Here is the search for a shear modulus of 62.76 GPa, within 1.00 GPa, among 11 crystals that contain aluminium. Each candidate was calculated in turn with SevenNet-l3i5 in SevenNet 0.13.0. The table below collects the formation energy of the candidates from earlier calculations.

| candidate | structure | formation energy (eV/atom) |
|---|---|---|
| Al5SbAs3P | R3m | −0.436 |
| Y6ScAlN8 | C2/m | −1.581 |
| Al3AsPN | P3m1 | −0.546 |
| ScAlCu2O4 | P-3m1 | −2.163 |
| Hf4Al2CN | P-3m1 | −0.924 |
| Al3Cu3Rh2 | P-6m2 | −0.398 |
| Ba2AlAs | Amm2 | −0.647 |
| Sc3AlCu2O8 | R-3m | −2.451 |
| AlGa4InP6 | P3m1 | −0.402 |
| Al3Co2Ag2 | Cm | −0.184 |
| Al3NiRh | P3m1 | −0.779 |

Earlier results for crystals that contain aluminium show that those with a higher formation energy mostly have a lower shear modulus, so I used that to guide the choice.

The first candidate was Al3Co2Ag2, and its shear modulus came out as 26.05 GPa. Too low, so I picked Y6ScAlN8, whose formation energy of −1.581 eV/atom is lower. Its result was 93.91 GPa. A linear estimate from the last two results gives a formation energy of about −0.940 eV/atom. The nearest candidate still left was Hf4Al2CN (−0.924 eV/atom), which gave 62.13 GPa. That matches the target of 62.76 GPa, so the search among the crystals ended here after three runs.